Runs with LDA in GPAW were used to locate the biaxial strain in the (001) plane at which the density of LiAlPbBi2 (Pmmm) equals 7.093 g/cm³ to within 0.010 g/cm³. Calculations can only be done at 0, +1.2, +2.4 and +3.6 %.

At +2.4 %, the first calculation gives 7.166 g/cm³. So far the value is too high. The next setting follows from the fact that stretching a crystal usually lowers its density, which points to +3.6 %. Its result is 7.096 g/cm³. That meets the target within the tolerance, and the search ends there.